# Finding the biaxial strain in the (001) plane at which Ta2Co (I4/mcm) reaches a target density

The question here is at which biaxial strain in the (001) plane the density of Ta2Co (I4/mcm) reaches 15.32 g/cm³, within 0.04 g/cm³. Calculations with PBE in VASP 6.6.1 are used to answer it. Within this work, runs are possible at -2, -1, 0, +1 and +2 % and at no other settings.

Starting at 0 %, the calculation gives 14.97 g/cm³.

It is known that stretching a crystal usually lowers its density. With the present value too low, the next run therefore uses -2 %, which yields 15.34 g/cm³.

The tolerance is satisfied at this point, which concludes the search.